## Finding the strain along [010] under uniaxial stress that gives CrPdO2 (C2/m) a chosen uniaxial stress

We want to find the strain along [010] under uniaxial stress at which CrPdO2 (C2/m) has a uniaxial stress of −6.65 GPa, within 0.70 GPa. To find it, we use calculations with PBE, carried out in VASP. Calculations are available only at the following settings: -3, -1.5, +1.5 and +3 %.

At +1.5 %, the first calculation gives 3.14 GPa.

The value so far is too high. Since more stretching needs more tensile stress, the next setting should lie on the side this indicates, so we try −1.5 %. It gives −3.37 GPa.

From a straight line through the two most recent results, the target lies at about −3.0 %. So the next run is at −3 %, the nearest available setting. It gives −6.94 GPa.

The result lies within the tolerance, so no further runs are needed.